**Searching point defects in crystals that contain scandium for a chosen change in volume per atom**

We have 9 point defects in crystals that contain scandium and want one with a change in volume per atom of 2.0 %, give or take 0.2 %. Each candidate gets its own LDA calculation in GPAW. The table below shows the distance to the site's neighbours of every candidate, taken from earlier calculations.

```
candidate   crystal structure                      defect  mean distance to neighbours (Å)
ScTaC2                   Pmmn                       25% B                             2.28
Sc4Co7Ge6               Im-3m                    16.7% Si                             2.33
Sc3Ga3In2               P-6m2                      25% Cd                             3.04
Li2ScTa                  Pmm2                      25% Zn                             2.85
ScAlN2                    R3m  Si-doped, cell of 28 atoms                             2.42
ScAl2InAs4               P3m1                      25% Hg                             2.59
ScAl3              Cu3Au type                      25% Ti                             2.81
ScRu3C                  Pm-3m                      25% Hf                             2.82
ScN                 rock salt                    12.5% Hf                             2.20
```

The search draws on a trend in earlier results for point defects in crystals that contain scandium. Those with a larger distance to the site's neighbours mostly show a smaller change in volume per atom. First up is ScRu3C with 25% Hf, yielding 0.1 %. Too low. We turn to ScAl2InAs4 with 25% Hg, whose distance to the site's neighbours is smaller at 2.59 Å, and obtain 2.0 %. This crystal fits the target, and the search finishes after two runs.